This entry records a search for the biaxial strain in the (001) plane at which HfSi2SnO8 (Imm2) attains a density of 6.46 g/cm³ to within 0.01 g/cm³, using PBEsol in VASP. Calculations for this entry are available only at -0.8, 0, +0.8 and +1.6 %.

Starting at 0 %, the calculation gives 6.60 g/cm³.

The value so far is too high, and since stretching a crystal usually lowers its density, the next setting to try is +1.6 %, which gives 6.45 g/cm³.

This result lies within the tolerance, and the search ends.

Between the runs, the value should pass through exactly 6.46 g/cm³ at about +1.493 %.